Here we're looking for the biaxial strain in the (001) plane that gives ZnO (rock salt) a maximum zone-centre phonon frequency without LO shift of 372 cm⁻¹, within 8 cm⁻¹. The calculations are done with PBE in Quantum ESPRESSO. Keep in mind that the choices are 0, +1.5, +3 and +4.5 %. We can't do a run at any other setting.

First try: +1.5 %, which gives 273 cm⁻¹.
The value is below the target, but one run doesn't tell us which way to move. At 0 % we get 210 cm⁻¹.
The linear estimate from the last two runs puts the target at about +3.9 %. At +4.5 %, the nearest option, we get 377 cm⁻¹.
So we're within the tolerance, and that ends the search.